# Adjusting the biaxial strain in the (0001) plane to reach a wanted mean nearest-neighbour distance in ZnBeS2 (P3m1)

We want the biaxial strain in the (0001) plane at which ZnBeS2 (P3m1) has a mean nearest-neighbour distance of 2.185 Å. A deviation of up to 0.002 Å is acceptable. The calculations use MACE-MPA-0 in MACE. The calculations are limited to the settings -3, -1.5, 0, +1.5 and +3 %.

The first run is at 0 %. It gives 2.176 Å.

We have a value that is too low. It is known that stretching a crystal usually moves its atoms apart. That points the search toward +3 %. With +3 % we obtain 2.197 Å.

From the last two points, a straight line predicts the target at roughly +1.3 %. We choose +1.5 %, which is closest. The result is 2.186 Å.

The result agrees with the target 2.185 Å within the tolerance. We stop after three runs.

All runs from this exercise are collected in the following table. The order is the order of calculation.

| strain (%) | mean nearest-neighbour distance (Å) |
|---|---|
| 0 | 2.176 |
| 3 | 2.197 |
| 1.5 | 2.186 |